**Search over thickness of a film with (110) faces for a given mean nearest-neighbour distance of ScAlN2 (P4/mmm)**

The aim is to find the thickness of a film with (110) faces at which the mean nearest-neighbour distance of ScAlN2 (P4/mmm) reaches 2.1001 Å, within 0.0030 Å. This is determined from r2SCAN calculations in the unnamed plane-wave code. The available settings are limited to 4.3, 8.6, 12.9 and 17.2 Å.

The search begins at 4.3 Å, which gives 2.0369 Å. Starting from an extreme setting gave a value that is too low. That leaves settings on one side only, and the next run, with 8.6 Å, gives 2.0645 Å. The change was in the right direction but too small. A run further on, at 17.2 Å, gives 2.1018 Å. This meets the target within the tolerance. The search ends after three runs.